For W2MoN3 (Amm2), the biaxial strain in the (010) plane is sought at which the density equals 14.1 g/cm³ to within 0.1 g/cm³. The runs use PBE in VASP. Calculations can be done at -3, -1.5, 0, +1.5 and +3 % and at no other setting.

At 0 %, the first run gives 13.6 g/cm³. It is known that stretching a crystal usually lowers its density. With the current value too low, the search continues at −3 %, which yields 14.1 g/cm³. The result lies close enough to 14.1 g/cm³, so the search stops after two runs.